## Tuning the volume per atom of AlGa3As2P2 (Amm2) through the strain along [010] under uniaxial stress

The aim of this part of the work was to locate the strain along [010] under uniaxial stress for which the volume per atom of AlGa3As2P2 (Amm2) equals 22.47 Å³ within a tolerance of 0.03 Å³. The calculations were carried out with GFN1-xTB in tblite 0.8.0. Since runs are possible only at -2.4, -1.2, 0, +1.2 and +2.4 %, the answer is restricted to these values.

An initial calculation at -1.2 % yields 22.55 Å³. It is known that stretching a crystal usually gives it more volume. As the current result was too high, this pointed to -2.4 % as the next setting, and the run there gave 22.41 Å³. The target of 22.47 Å³ falls between the results obtained at -2.4 % and -1.2 %, which are neighbours among the available settings. Neither result is within the tolerance, however, and the search therefore found no setting. The closest is -2.4 %, which gave 22.41 Å³, while linear interpolation puts the crossing at about -1.9 %.